Pt (fcc): dependence of the product of resistivity and mean free path on pressure

Calculations with r2SCAN in the unnamed code were used to find the pressure that brings the product of resistivity and mean free path of Pt (fcc) to 3.578 ×10⁻¹⁶ Ω m² within 0.010 ×10⁻¹⁶ Ω m². Calculations are available only at 0, 5, 10 and 20 GPa.

The first run, at 0 GPa, gives 3.605 ×10⁻¹⁶ Ω m². A value that is too high at the very end of the range leaves only the settings on one side to be tried, and the search accordingly moved to 5 GPa, where the result was 3.553 ×10⁻¹⁶ Ω m². Between the adjacent settings 0 GPa and 5 GPa the result passes the target of 3.578 ×10⁻¹⁶ Ω m², but at neither setting is it within the tolerance. The best available setting is 5 GPa (3.553 ×10⁻¹⁶ Ω m²). Interpolating linearly gives approximately 2.6 GPa.